### Dependence of the density of AlInAs2 (R3m) on biaxial strain in the (0001) plane

Calculations with PET-OMat-S in UPET are used to determine the biaxial strain in the (0001) plane at which AlInAs2 (R3m) has a density of 4.507 g/cm³, within 0.010 g/cm³. Runs can be carried out at -1, 0, +1 and +2 %, and at no other settings.

At 0 %, the initial calculation yields 4.579 g/cm³. As the result is too high and stretching a crystal usually lowers its density, the search moves to +2 %. That run gives 4.444 g/cm³. According to a linear estimate from the last two runs, the target lies at about +1.1 %. A run at the nearest available setting, +1 %, gives 4.511 g/cm³. Since the target of 4.507 g/cm³ is met within the tolerance, the search stops here.